For Si3SnO8 (Immm), we are looking for the biaxial strain in the (010) plane that gives a maximum zone-centre phonon frequency without LO shift of 879.4 cm⁻¹ within 8.0 cm⁻¹. Each run is a PBEsol calculation in VASP. Runs are only possible at -3, -1.5, 0, +1.5 and +3 %.

We started at -1.5 % and got 960.4 cm⁻¹. Too high so far. To see which way the value moves, we ran a second point at +1.5 % and got 876.2 cm⁻¹. With that inside the tolerance, we can stop. The search used two runs altogether. If we interpolate between the runs, a value of exactly 879.4 cm⁻¹ corresponds to about +1.39 %.